Here is the question. Which of these 16 crystals that contain gallium has a band gap of 0.59 eV, within 0.04 eV? We calculate the band gap one candidate at a time, with PBE+D3(BJ) in CP2K. From earlier calculations, we already know the mean nearest-neighbour distance of each candidate. Here they are.

| candidate | mean nearest-neighbour distance (Å) |
|---|---|
| AlGa2InSb4 (Cm) | 2.685 |
| GaSiGeO6 (P2) | 1.683 |
| GaAlAs2 (P-4m2) | 2.458 |
| Ga2TeSe (P-3m1) | 2.517 |
| GaInTe3 (P6_3/mmc) | 2.826 |
| Ga6InSb4As3 (R3m) | 2.566 |
| CaGa (Cmcm) | 2.906 |
| GaInO3 (P6_3/mmc) | 2.013 |
| Ga2AsP (Cm) | 2.390 |
| GaAlSb2 (P-4m2) | 2.666 |
| AlGaCu2O4 (P-3m1) | 1.898 |
| GaCuCl4 (P2/m) | 2.404 |
| GaAlAs2 (R-3m) | 2.633 |
| GaInS2 (R3m) | 2.445 |
| AlGa2As3 (P6_3mc) | 2.461 |
| Ga3BSbAs3 (Cm) | 2.313 |

We can lean on earlier results for crystals that contain gallium. In those, the band gap is mostly smaller where the mean nearest-neighbour distance is larger. So we pick candidates with that in mind.

We calculate Ga2AsP first and get 0.99 eV. Too high. We move to GaAlSb2, whose mean nearest-neighbour distance is larger at 2.666 Å. That gives 0.45 eV. Use the last two results for a linear estimate. It gives a mean nearest-neighbour distance near 2.594 Å. The best match left is Ga6InSb4As3, at 2.566 Å, which gives 0.00 eV. That is a step back. Ga6InSb4As3 moved away from the target, against the trend. So the mean nearest-neighbour distance alone does not decide it. We fell short. So we pick GaCuCl4, which has a smaller mean nearest-neighbour distance of 2.404 Å. The result is 0.61 eV. That is close enough to the target. This crystal is the one, and it took four runs to find.